Which of 10 crystals that contain chromium has a band gap of 1.08 eV within 0.10 eV? Candidates calculated in turn with LDA+U using VASP. Relaxation was done separately, with PBEsol. Mean atomic mass is available for every candidate:

| candidate | structure | mean atomic mass (u) |
|---|---|---|
| CrAg2O4 | Cmcm | 47.39 |
| MgCr2O4 | I4_1/amd | 27.47 |
| ZnCr2O4 | I4_1/amd | 33.34 |
| Li2CrO4 | Cmcm | 18.55 |
| K2CrO4 | Cmcm | 27.74 |
| Sr2CrO4 | I4/mmm | 41.60 |
| CrAgSeS | R3m | 67.72 |
| Cs2CrFeCl6 | C2/m | 58.64 |
| CrAg6GeS8 | Pm | 64.27 |
| Rb3CrBr6 | I4/mmm | 78.78 |

Previous results for crystals that contain chromium: higher mean atomic mass, mostly smaller band gap. Used to order the candidates.

Began with ZnCr2O4, which gives 2.57 eV. Too high, so the search moves to a higher mean atomic mass. Cs2CrFeCl6, with 58.64 u, gives 0.72 eV. A line through the last two points gives mean atomic mass near 53.72 u. CrAg2O4, at 47.39 u, is nearest. Result 1.03 eV. This is the crystal sought. Search closed.